**Finding the pressure that gives Ge6Te2Se3S (C2/m) a desired density**

The question addressed here is at which pressure the density of Ge6Te2Se3S (C2/m) reaches 6.091 g/cm³, within 0.020 g/cm³, and it is answered by PBEsol calculations in CP2K. Calculations are available only at 0, 1.5, 3 and 4.5 GPa, so the answer can be given only in terms of these settings.

A first calculation at 0 GPa gives a value of 5.699 g/cm³. The value obtained so far is too low, and since pressure raises the density, the next run was placed at 3 GPa, which gave 5.962 g/cm³. The last two runs, joined by a straight line, suggest that the target lies at about 4.5 GPa. The next run therefore uses 4.5 GPa, the nearest setting available, and gives 6.080 g/cm³. This meets the target: at 4.5 GPa the value is 6.080 g/cm³, reached after three runs in total.